We want to find, among 9 crystals that contain tin, one with a mean nearest-neighbour distance of 1.93 Å, give or take 0.03 Å. Candidates are calculated one after another with PBEsol in VASP 6.6.1.

For every candidate, the mean atomic mass is known in advance and is listed below.

| candidate | structure | mean atomic mass (u) |
|---|---|---|
| MgZnGeSnO6 | R3 | 38 |
| Si2Sn3C3 | P3m1 | 56 |
| Ag2SnCl6 | Fm-3m | 61 |
| Ni4CuAgSn2 | R-3m | 80 |
| SiGeSn6O16 | Immm | 45 |
| CdSnS2 | R3m | 74 |
| Ge3SnTe2Se2 | R3m | 94 |
| SiGeSnSe6 | P2 | 77 |
| TaPt2SnTe8 | P2/m | 143 |

The choice is guided by earlier results for crystals that contain tin, in which candidates with a higher mean atomic mass mostly have a larger mean nearest-neighbour distance.

For CdSnS2, the first candidate, the calculated mean nearest-neighbour distance is 2.58 Å. The result is too high. Choosing a lower mean atomic mass, we take SiGeSn6O16, whose mean atomic mass is 45 u, and get 1.94 Å. This crystal is the one sought, which ends the search after two runs.